In this example we search for a value of the biaxial strain in the (010) plane. At that value, the band gap of BN (Fmm2) should be 3.786 eV, give or take 0.008 eV. We use GFN1-xTB in tblite for every run. Keep in mind that only a few settings are available. They are -1, -0.5, 0, +0.5 and +1 %.

Let us start with -1 %. The result is 3.865 eV. The first run sat at one end of the range of settings, and its result came out too high. That leaves settings on one side only. The next run, at -0.5 %, gives 3.825 eV. A straight line through the two latest points crosses the target at roughly -0.01 %. So we go to 0 %, the nearest setting. This gives 3.786 eV. The result is close enough to the target of 3.786 eV. We can stop the search now.